This search looks for the share of Ga replaced by In at which the transverse speed of sound of Ga4Sb3P (Amm2) equals 2.097 km/s, with a tolerance of 0.030 km/s. The calculations are done with MACE-MPA-0 in MACE. Runs can be performed at 25, 50, 75 and 100 % and at no other settings.

The search begins at 100 %, which gives 1.839 km/s. A value too low at the extreme setting leaves settings on one side only. Of these, 75 % comes next. Its result is 1.912 km/s. By a linear estimate from the two most recent runs, the target lies at about 12 %. At 25 %, the nearest available setting, the result is 2.157 km/s. The target is bracketed by the runs at 25 % and 75 %. The run at 50 %, which lies between them, gives 2.009 km/s. The target of 2.097 km/s falls between the results of the neighbouring settings 25 % and 50 %. Both results lie outside the tolerance, so no setting is found. Of the two, 25 % comes closest, with 2.157 km/s. Interpolating linearly gives about 35 %.